Among 13 crystals that contain sulfur, we look for a formation energy of -0.25 eV/atom within 0.04 eV/atom. Candidates are run one after another with PET-OMAD-S in UPET 0.3.1.

Below, every candidate appears with its known mean atomic mass.

\begin{tabular}{lrr}
\hline
candidate & structure & mean atomic mass (u) \\
\hline
Ge4Se3S & Pmmm & 69.9 \\
Li2S & antifluorite & 15.3 \\
Mg2ZnCuS4 & P4mm & 38.2 \\
Ge3SnTe2S2 & P4/mmm & 82.0 \\
Pb4Te2SeS & Cm & 149.4 \\
Sc6As2S & C2/m & 50.2 \\
Zn6Te3Se2S & P3m1 & 80.4 \\
ZrS2 & I4\_1/amd & 51.8 \\
Nb3Au2TeS6 & P-62m & 82.7 \\
Mg2Zn2Cd2Se5S & P3m1 & 69.3 \\
MgAg2SnTe3S & Cc & 96.7 \\
Li2In4Bi2Se3S & C2 & 96.7 \\
Li3SbS3 & R3c & 34.1 \\
\hline
\end{tabular}

The choice is guided by earlier results for crystals that contain sulfur: where the mean atomic mass is higher, the formation energy is mostly higher as well.

First up is Li2In4Bi2Se3S: -0.50 eV/atom.

With the result too low, we turn to Pb4Te2SeS, which has a higher mean atomic mass (149.4 u). Result: -0.27 eV/atom.

With this result, the crystal that was looked for is found after two runs.